Runs with WC in GPAW 26.7.0 are used to pin down the biaxial strain in the (0001) plane at which the maximum atomic spin moment of MgMn4S6 (R-3) equals 2.67 μB, to within 0.03 μB. These runs used structures relaxed previously with PBEsol. Only -3.6, -2.4, -1.2 and 0 % are on offer as run settings.

Starting at 0 %, the result is 3.15 μB. Value too high on the first run, at the limit of the range. With only one side left to try, −1.2 % is the obvious next step. It returns 3.02 μB. On a straight line through the last two results, the target would lie at about −4.4 %. The nearest setting to hand is −3.6 %. It gives 2.65 μB. Inside the tolerance, so no further runs are needed. Three runs in all.

For the record, every run described above, oldest first:

\begin{tabular}{lr}
\hline
strain (\%) & max. spin moment of an atom (μB) \\
\hline
0 & 3.15 \\
-1.2 & 3.02 \\
-3.6 & 2.65 \\
\hline
\end{tabular}